Using PBE+D3(BJ) in VASP, we look for the biaxial strain in the (0001) plane that brings the in-plane stress of NbMoSe2S2 (P3m1) to -4.0 GPa, within 0.4 GPa. Keep in mind, though, that runs are possible at -1.6, -0.8, +0.8 and +1.6 % and nowhere in between.

We start at +1.6 %, which gives 3.5 GPa. The value so far is too high, and since more stretching needs more tensile stress, the next setting to try is +0.8 %, which gives 1.8 GPa. Following a straight line through the last two results lands us near -1.93 %. Running at the closest setting, -1.6 %, we get -3.8 GPa. So we have hit the target of -4.0 GPa within the tolerance, and it took three runs in total.